Using PBE in GPAW 26.7.0, we go through 16 crystals of space group C2 one by one, looking for a band gap of 1.17 eV within 0.10 eV.

From earlier calculations, the formation energy is already known for every candidate:

```
candidate,formation energy (eV/atom)
HfSi4Ge2SnO16,-2.284
Nb6As5P,-0.749
GeTe4C,0.506
CdHg5S6,-0.231
CdSi2SnO7,-2.106
Ge4Se5S3,-0.284
ScInN2,-0.743
Al4N3F3,-1.860
In2SeS2,-0.509
CsRb3Ga4S8,-1.046
Mg2SiSnAs4,-0.311
HfAg4SnPb2Se8,-0.416
LaScTa2O8,-3.117
CoNi3B2,-0.258
TiNbSi2Ge2,-0.447
Si6Ge5Sn2C3,0.461
```

For crystals of space group C2, earlier calculations suggest that the formation energy and the band gap tend to move in opposite directions: a higher formation energy mostly means a smaller band gap. That guides which candidate to try.

1. We start with Mg2SiSnAs4, which gives a band gap of 0.84 eV.
2. That is too low, so a crystal with a lower formation energy is next: In2SeS2, whose formation energy is -0.509 eV/atom. It gives 0.00 eV.
3. This time the rule of thumb did not hold: In2SeS2 took us further from the target. So the formation energy is not all that matters here. The search goes on. To bring the value up, the search moved to a lower formation energy: CsRb3Ga4S8, with -1.046 eV/atom, gave 2.90 eV.
4. Following a straight line through the two latest results, we aim for a formation energy of about -0.726 eV/atom. That points to ScInN2 (-0.743 eV/atom), which gives 1.18 eV.

So this is the one, and no further candidates need checking.